This memo records a search for the pressure at which SnSiO4 (P2_1) has a density of 4.962 g/cm³, within 0.060 g/cm³, using PBEsol in VASP 6.6.1. The set of permitted settings is 0, 2.5, 5 and 7.5 GPa. Runs outside this set are not possible.

The first run, at 0 GPa, gives 3.970 g/cm³. Value so far: too low. Known behaviour: pressure raises the density. Next setting: 5 GPa, result 4.989 g/cm³. The result meets the target of 4.962 g/cm³ within tolerance. The search ends after two runs.